Our task is to find the biaxial strain in the (100) plane at which MnCu2SnS4 (I-42m) has a volume per atom of 20.58 Å³, within 0.02 Å³. We shall do this by running PBE calculations in VASP 6.6.1. Each calculation has to use one of the settings listed here: -1.5, -0.75, 0, +0.75 and +1.5 %.

The first run, at 0 %, gives 20.68 Å³.
At the moment the value is too high. It helps to recall that stretching a crystal usually gives it more volume. Following this, we choose -0.75 %, and the result is 20.58 Å³.
The result is close enough to the target value of 20.58 Å³, so no further runs are needed.